Target: a longitudinal speed of sound of 2.7 km/s for NaI (rock salt), within 0.1 km/s. To get there, the share of I replaced by H is changed and each run is calculated in Quantum ESPRESSO 7.5 with PBE. The available settings are 0, 25, 75 and 100 %, and no others can be run.

Beginning with 25 %, the value comes out at 3.0 km/s.

Too high so far, and one run does not show which way to go. A second run at 75 % gives 4.1 km/s.

On a linear estimate the target lies at about 11 %. The closest setting that can be run is 0 %: 2.7 km/s.

That meets the target: 0 %, with 2.7 km/s, after three runs.